We want the pressure at which Te2C (P4_2/mnm) has a band gap of 0.971 eV. A deviation of up to 0.040 eV is acceptable. The calculations use AK13 in VASP 6.6.1. The crystal structures were relaxed beforehand with HSE06+D3. The allowed settings are 0, 0.5, 1, 1.5 and 2 GPa, and no others.

At 1.5 GPa, the calculation gives 0.880 eV.

The result is below the target. To learn which way the value moves, we run at 0.5 GPa. This gives 1.346 eV.

The target is enclosed by the runs at 0.5 GPa and 1.5 GPa. A run at 1 GPa, inside this range, gives 1.091 eV.

The settings 1 GPa and 1.5 GPa are neighbours. The target 0.971 eV lies between their results. Neither result is within the tolerance, however. The closer of the two is 1.5 GPa, with 0.880 eV. A straight line between the two results reaches the target at about 1.28 GPa.

Here are all the runs in a single table. The rows follow the sequence of the work.

| pressure (GPa) | band gap (eV) |
|---|---|
| 1.5 | 0.880 |
| 0.5 | 1.346 |
| 1 | 1.091 |